The task is to find the shear strain between [001] and [110] at which AlCoCuRu (P4mm) has a mean nearest-neighbour distance of 2.45 Å, to within 0.01 Å, using calculations with MACE-MPA-0 in MACE 0.3.16. For this task, the runs have been set up at 0, +1.5, +3 and +4.5 % and at no other settings.

At +3 %, where we start, the calculation gives 2.47 Å. That is above the target, but one point is not enough to know in which direction to move. A second run at +1.5 % gives 2.49 Å.

The linear estimate based on the last two runs is about +4.5 %. Since +4.5 % is the nearest setting we have, we run there and find 2.45 Å. The result is within the accepted tolerance, so we can stop.